Search among point defects in crystals that contain arsenic for a target change in volume per atom

Sought: one of 11 point defects in crystals that contain arsenic with a change in volume per atom of -2.242 %, within 0.100 %. Candidates are calculated one at a time with PBE in VASP. Earlier calculations give the distance to the site's neighbours for each candidate, as follows.

```
candidate    crystal structure                                                              defect  mean distance to neighbours (Å)
In5AsP4                  I-4m2                                                              10% Cd                            2.587
Al3Ga3SbAs5               P3m1                                                            16.7% Si                            2.449
In2AsN                    P3m1                                                            12.5% Si                            2.551
Al6SbAs4P                 P3m1                                          Si-doped, cell of 48 atoms                            2.440
Al2SbAs                  P-4m2                                          In-doped, cell of 32 atoms                            2.740
Al3Ga2SbAs4                R3m                                          Cd-doped, cell of 30 atoms                            2.638
AlGaInAs3                 P3m1                                          Sn-doped, cell of 24 atoms                            2.701
Al4AsP3                  P-4m2  C-doped, +1.5% biaxial strain in the (001) plane, cell of 32 atoms                            2.034
AlGa5Sb5As                  Cm                                                              10% Sn                            2.826
Al2GaSb2As                Imm2                                          Ge-doped, cell of 30 atoms                            2.675
GaInAs2                  P-4m2                                           S-doped, cell of 32 atoms                            2.612
```

The choice is guided by earlier results for point defects in crystals that contain arsenic: a larger distance to the site's neighbours usually comes with a larger change in volume per atom.

1. For In2AsN with 12.5% Si, the first candidate, the change in volume per atom is 3.205 %.
2. Too high. Next is a crystal with a smaller distance to the site's neighbours: C-doped Al4AsP3, at 2.034 Å. It gives -2.272 %.

That is close enough to the target, and this crystal is the one looked for.